## Search over biaxial strain in the (111) plane for a target in-plane stress of AlAs (zinc blende)

This section finds the biaxial strain in the (111) plane giving AlAs (zinc blende) an in-plane stress of −1.809 GPa, within 0.300 GPa, using r2SCAN calculations in the unnamed code. The data set contains runs at -2, -1, +1 and +2 % and at no other settings.

The search starts at +2 %, which gives 3.221 GPa. +1 % is chosen next. The value so far is too high, and more stretching needs more tensile stress. The run with +1 % gives 1.669 GPa. Fitting a straight line to the last two results puts the target near −1.2 %. The run at −1 %, the closest available setting, gives −1.784 GPa. The result matches −1.809 GPa within the tolerance. The search ends after three runs.